## A scan over the number of layers to reach a wanted ionisation energy for SnSe2 (CdI2 type)

Using VASP with PBE+D3(BJ), we search for the number of layers at which SnSe2 (CdI2 type) has an ionisation energy of 5.932 eV, to within 0.007 eV. Runs can be done at 1, 2, 3 and 5 layers, but not at any setting in between or beyond.

We start at 5 layers and get 5.813 eV. The first run used the setting at one end of the range, and its value came out too low. That leaves only settings on one side, so the next run uses 3 layers. It gives 5.903 eV. The last step went the right way but not far enough, so the next run is at 2 layers, further on. It gives 5.933 eV. That meets the target of 5.932 eV. The search is complete after three runs.

All runs from this study are collected in the following table, from first to last.

```
layers  ionisation energy (eV)
5                        5.813
3                        5.903
2                        5.933
```